## Finding the biaxial strain in the (100) plane at which MgTiGeO5 (Amm2) reaches a given density

At which biaxial strain in the (100) plane does MgTiGeO5 (Amm2) have a density of 4.096 g/cm³, within 0.010 g/cm³? The calculations below, done with rigid-ion Morse in LAMMPS 22 Jul 2025, answer this. We can only run the calculations at 0, +1.5, +3 and +4.5 %.

Starting at 0 % gives 4.168 g/cm³. The value so far is too high. Since stretching a crystal usually lowers its density, the next run was +3 %, which gave 4.009 g/cm³. A linear estimate through the last two runs gives about +1.4 %. +1.5 % is the nearest setting there, with 4.090 g/cm³. That is close enough to 4.096 g/cm³, so no further runs are needed.